We look for a crystal with a formation energy of −0.449 eV/atom, within 0.010 eV/atom, among 11 crystals of space group P4/mmm that contain platinum. Each candidate is calculated separately with PET-OMAD-S, using UPET 0.3.1. The mean nearest-neighbour distance of each candidate is already known from earlier calculations and is listed in the table below.

```
candidate  mean nearest-neighbour distance (Å)
CdPtTeSe                                2.7798
PtPbTeSe                                2.8569
In2Pt8P                                 2.6294
In2Pt8Bi                                2.8061
K2PtCl4                                 2.5572
HgPt5P                                  2.5168
ZnAgPt6                                 2.7333
ZnCdPt2                                 2.6853
GaPt5P                                  2.5160
In2Pt8As                                2.6814
In2Pt8Sb                                2.7539
```

Among crystals of space group P4/mmm that contain platinum, a larger mean nearest-neighbour distance has mostly gone together with a higher formation energy in earlier results, and the search uses this as a guide. Starting with CdPtTeSe, we obtain −0.160 eV/atom. Since the last result is too high, ZnCdPt2 is chosen next for its smaller mean nearest-neighbour distance of 2.6853 Å. The calculation gives −0.451 eV/atom. That value is close enough to the target of −0.449 eV/atom, so this crystal is the one sought.